# Which of the films that contain zinc has the wanted surface energy

Which of 12 films that contain zinc has a surface energy of 2.10 J/m², within 0.04 J/m²? To find out, I calculated the surface energy with PET-MAD-S 1.6+D3(BJ) in UPET for one candidate after another. Each candidate's mean nearest-neighbour distance is known from earlier calculations and is given in the following table.

| candidate | crystal structure | film | mean nearest-neighbour distance (Å) |
|---|---|---|---|
| Zn2TeSe(11-20) | R3m | 6.3 Å | 2.45 |
| Zn2Cd3Se2S3(11-20) | R3m | 4.0 Å | 2.37 |
| ZnInAsSe(11-20) | R3m | 12.5 Å | 2.47 |
| ZnCd2S3(100) | I-4m2 | 6.1 Å | 2.39 |
| Zn4CdSe4S(100) | Imm2 | 8.0 Å | 2.37 |
| MgZnO2(11-20) | P3m1 | 9.9 Å | 1.92 |
| ZnCd2SeS2(11-20) | P3m1 | 6.2 Å | 2.40 |
| MgZn4SeS4(11-20) | R3m | 7.8 Å | 2.30 |
| ZnTe(110) | zinc blende | 6.6 Å | 2.59 |
| ZnAlPS(11-20) | R3m | 5.7 Å | 2.27 |
| ZnGeN2(010) | Pna2_1 | 13.0 Å | 1.86 |
| ZnCdSb3I(010) | Cc | 15.0 Å | 2.73 |

The choice of candidates follows earlier results for films that contain zinc: there, those whose mean nearest-neighbour distance is larger mostly have a surface energy that is lower.

The first candidate was Zn4CdSe4S(100). Its surface energy came out as 0.57 J/m². Since the result was too low, the next candidate needed a smaller mean nearest-neighbour distance. I chose ZnGeN2(010), with 1.86 Å, and got 2.09 J/m². This crystal is the one I was looking for, so the search ends here.